Our goal: tune the share of Al replaced by Ga until the maximum zone-centre vibration frequency of AlN (rock salt) comes to 605.80 cm⁻¹, to within 7.00 cm⁻¹. Each run is a PBEsol calculation done in VASP. Keep in mind that runs are possible only at 0, 25, 50, 75 and 100 %, and at no other setting.

A first run at 100 % gives 566.72 cm⁻¹. Since the first run sat at one end of the range and its value was already too low, there is only one direction left to go. So we move to 50 %, which gives 641.30 cm⁻¹. Putting a straight line through the last two results puts the target at roughly 74 %. The closest setting is 75 %, and there we get 602.99 cm⁻¹. This result is close enough to the target of 605.80 cm⁻¹, which ends the search.